The question taken up next concerns KLaSn2O6 (P4/mmm): which biaxial strain in the (001) plane gives it a minimum direct gap of 1.74 eV, to within 0.02 eV? It is settled by calculations with PBEsol in Quantum ESPRESSO. Calculations are available at 0, +1, +2 and +3 % and at no other settings.

A first calculation is made at 0 % and returns 2.03 eV.

The first run was placed at one end of the range of settings, and its result came out too high. Only settings on one side are left to try, so the search moves to +1 %, which gives 1.89 eV.

Drawing a straight line through the two latest points, one expects the target at roughly +2.1 %. At +2 %, the nearest setting available, the calculation gives 1.74 eV.

Here the result agrees with the target of 1.74 eV to within the tolerance, and the search closes after three runs.